### Identifying a crystal among sheets that contain bromine with a required ionisation energy

Among 8 sheets that contain bromine, a crystal with an ionisation energy of 6.42 eV, within 0.05 eV, is sought. The candidates are calculated individually with r2SCAN+rVV10 in VASP 6.6.1. The mean nearest-neighbour distance of each candidate is known from earlier calculations and is listed below.

```
candidate          form  mean nearest-neighbour distance (Å)
TiBr2      single layer                                2.596
PbBr2          3 layers                                3.031
CrBr3      single layer                                2.504
CrCoS2Br2      2 layers                                2.339
NiBr2      single layer                                2.538
CdBr2      single layer                                2.788
CrSBr          2 layers                                2.428
Bi2BrClO2  single layer                                2.584
```

Previous calculations on sheets that contain bromine show that a higher ionisation energy is mostly found together with a larger mean nearest-neighbour distance. The next candidate is chosen with this in mind.

The first candidate is NiBr2, with an ionisation energy of 6.62 eV.

The last value being too high, CrBr3 follows, with a smaller mean nearest-neighbour distance of 2.504 Å. It returns 6.97 eV.

The result for CrBr3 moved away from the target, contrary to the rule of thumb, so mean nearest-neighbour distance is not all that matters. The search continues. Being too high, the last result points to a smaller mean nearest-neighbour distance. CrCoS2Br2, with 2.339 Å, is calculated next and gives 6.25 eV.

On a linear estimate from the last two results, a mean nearest-neighbour distance of roughly 2.378 Å is required. The nearest remaining candidate is CrSBr, at 2.428 Å, which yields 6.43 eV.

After four runs, CrSBr is found to meet the target of 6.42 eV, with 6.43 eV.